Question: which of 10 crystals of space group P6_222 has a density of states near the Fermi level of 0.54 states/eV per atom, within 0.01 states/eV per atom? The density of states near the Fermi level is calculated with PBEsol in GPAW, one candidate at a time. For each candidate, the volume per atom from earlier calculations is as follows.

| candidate | volume per atom (Å³) |
|---|---|
| CrSn2 | 19.58 |
| MoC2 | 8.55 |
| VGe2 | 14.29 |
| TiGe2 | 15.49 |
| VSi2 | 12.54 |
| TaAl2 | 16.52 |
| WPb2 | 21.52 |
| VGa2 | 14.76 |
| TaAs2 | 16.44 |
| TiSi2 | 13.87 |

Earlier results for crystals of space group P6_222 show that those with a larger volume per atom mostly have a higher density of states near the Fermi level. This guides the choice of candidates.

1. MoC2 is taken first. Result: 0.34 states/eV per atom.
2. The result is too low. TiSi2, with a larger volume per atom of 13.87 Å³, follows and gives 0.42 states/eV per atom.
3. Too low. Moving to a larger volume per atom, TaAs2 (16.44 Å³) is calculated next and gives 0.53 states/eV per atom.

With a deviation from 0.54 states/eV per atom inside the tolerance, this crystal is the one sought.